For Ta2O5 (Pmmn) I look for the biaxial strain in the (001) plane that brings the volume per atom to 14.53 Å³, give or take 0.06 Å³, using r2SCAN in the unnamed plane-wave code. Runs are possible at 0, +1.5, +3 and +4.5 % only, so I have to work with those points.

First run at 0 %: 13.81 Å³.

The value so far is too low. Since stretching a crystal usually gives it more volume, I moved to +3 %, which gives 14.54 Å³.

The result matches the target of 14.53 Å³ closely enough, so I end the search.

By interpolation between runs, I put the exact crossing of 14.53 Å³ at about +2.96 %.